Finding the biaxial strain in the (001) plane that gives ZrTiPb2O6 (I4mm) a prescribed mean nearest-neighbour distance

At what biaxial strain in the (001) plane does the mean nearest-neighbour distance of ZrTiPb2O6 (I4mm) come to 2.0652 Å? A result within 0.0020 Å is accepted, and each run is made with PBEsol in GPAW. The settings at which a calculation may be performed are restricted to -2, -1, 0, +1 and +2 %.

A first run is made at -1 %, and a value of 2.0343 Å is obtained. The next setting is fixed by the observation that stretching a crystal usually moves its atoms apart. As the present value is too low, the run is made at 0 %. It gives 2.0452 Å. Drawing a straight line through the two most recent results places the target at about +1.8 %. The calculation is carried out at +2 %, the setting closest to this, giving 2.0640 Å. The required value, 2.0652 Å, is reproduced within the tolerance, and the search is concluded.